Crystals that contain antimony screened for a wanted shear modulus

The aim was to find, among 14 crystals that contain antimony, a crystal with a shear modulus of 24.03 GPa within 1.00 GPa. Calculations used SevenNet-l3i5 in SevenNet, one candidate after another.

For each candidate, the mean nearest-neighbour distance is known from earlier calculations, as shown in the following table.

```
candidate       structure  mean nearest-neighbour distance (Å)
Pb2SbAs3O12          P312                               1.9663
Ga4Sb2AsP             R3m                               2.5046
Ga5SbAsPN2             Cm                               2.1522
ScPtSb       half-Heusler                               2.7686
Ga4SbAs2P             R3m                               2.4637
AlGaIn2Sb4           Pmm2                               2.7458
HfTiSbP              P3m1                               2.5958
Ga6Sb3As2P           P31m                               2.4883
MgSb2O6              C2/m                               1.9650
Th5Sb3           P6_3/mcm                               3.1811
Ga4Sb2AsP              P1                               2.4815
CdPbSb4O12          P-31m                               2.0731
Pb2Sb3AsO12          P312                               2.0332
AgAu2Sb             P-6m2                               2.9294
```

Among crystals that contain antimony, a larger mean nearest-neighbour distance mostly goes with a lower shear modulus, according to earlier results. This trend guided the search.

We began with AlGaIn2Sb4, which gives 14.83 GPa. The value is too low. The next candidate, Ga4Sb2AsP (P1), has a smaller mean nearest-neighbour distance of 2.4815 Å and gives 26.32 GPa. A linear estimate places the target near a mean nearest-neighbour distance of 2.5342 Å. The closest remaining candidate is Ga4Sb2AsP (R3m), with 2.5046 Å, which gives 24.80 GPa. This is the crystal that was sought.